Looking through crystals of space group R3m for the target minimum direct gap

Which of 15 crystals of space group R3m reaches a minimum direct gap of 0.5 eV, within 0.1 eV? We compute candidates one by one using LDA in SIESTA. The structures come from an earlier relaxation with PBE, a different method from the one used here. The table below gives the mean atomic mass, known in advance, for each candidate.

```
candidate   mean atomic mass (u)
Zn5SeS4                       53
Si6SnC7                       27
Al2Ga3As4P                    59
Y2Sc2GaN5                     41
Li2Zn2AsP                     42
GaIn4P5                       68
MgZn4S5                       45
ZnPbSeS                       96
Si7SnC8                       26
Al2AsP                        40
ZrC                           52
Cd5SeS4                       77
YSc2Al2N5                     30
Al4GaSb5                      79
Al4Ga3As7                     60
```

The choice follows a trend from earlier results: in crystals of space group R3m, the mean atomic mass and minimum direct gap mostly move in opposite directions, so a higher mean atomic mass points to a smaller minimum direct gap.

Starting candidate Si6SnC7. Result: 2.3 eV.

Too high. We pick Al4GaSb5 with a higher mean atomic mass of 79 u and obtain 0.5 eV.

This is the crystal we want, and the search ends.